Strain normal to the plane of CdHgTeS (P3m1) as a function of biaxial strain in the (0001) plane

This section determines the biaxial strain in the (0001) plane at which the strain normal to the plane of CdHgTeS (P3m1) reaches -0.80 %, within 0.20 %, using PBEsol calculations in VASP 6.6.1. Runs can be carried out at -2, -1, +1 and +2 %, and at no other setting.

The search begins at -2 %, where the result is 1.66 %.

Physical reasoning fixes the next step. The present value is too high, and a crystal that is stretched in a plane usually gets thinner across it, so the search continues with +1 %, giving -0.81 %.

The target of -0.80 % is thereby met within the tolerance, and the search ends after two runs.